# Identification of a crystal with a target band gap among crystals that contain zinc

Which of the 12 crystals that contain zinc has a band gap of 1.4 eV? A result within 0.2 eV is accepted, and the band gap is obtained for each candidate separately from r2SCAN calculations in GPAW. All structures used here had been relaxed beforehand, with LDA. The following table gives the known mean atomic mass of every candidate.

| candidate | structure | mean atomic mass (u) |
|---|---|---|
| ZnSe | wurtzite | 72.2 |
| ZnTe | wurtzite | 96.5 |
| CsZnBP2O8 | P-1 | 30.7 |
| ZnAl2Se2S2 | Cmm2 | 48.8 |
| ZnGa2Se2S2 | Cmm2 | 61.0 |
| Zn2AsBr | R3m | 71.4 |
| CsZnBAsPO8 | P1 | 34.1 |
| ZnAl4Pt | I422 | 61.4 |
| Sc2ZnSe2S2 | Cmm2 | 53.9 |
| ZnCu2GeTe4 | I-42m | 96.9 |
| ZnSe | zinc blende | 72.2 |
| ZnS | wurtzite | 48.7 |

For crystals that contain zinc, earlier results indicate that the band gap is mostly smaller where the mean atomic mass is higher. This trend is used in choosing the next candidate.

1. For ZnS, taken first, the band gap comes out as 3.0 eV.
2. As the result is too high, Zn2AsBr is taken next, its mean atomic mass of 71.4 u being higher. The calculation gives 0.0 eV.
3. If the last two results are joined by a straight line, the target corresponds to a mean atomic mass of roughly 60.8 u. Among those not yet calculated, ZnGa2Se2S2 (61.0 u) is nearest, and the result is 2.0 eV.
4. A straight-line estimate gives a mean atomic mass of approximately 64.1 u for the target. Of the candidates left, ZnAl4Pt lies nearest, at 61.4 u, and a value of 0.0 eV is found.

On the basis of the results obtained and the rule used to guide the search, the required crystal is expected to have a mean atomic mass between 61.0 u and 61.4 u. None of the candidates not yet calculated falls within this interval. The closest value found is that of ZnGa2Se2S2, 2.0 eV, and the search is therefore ended after four runs.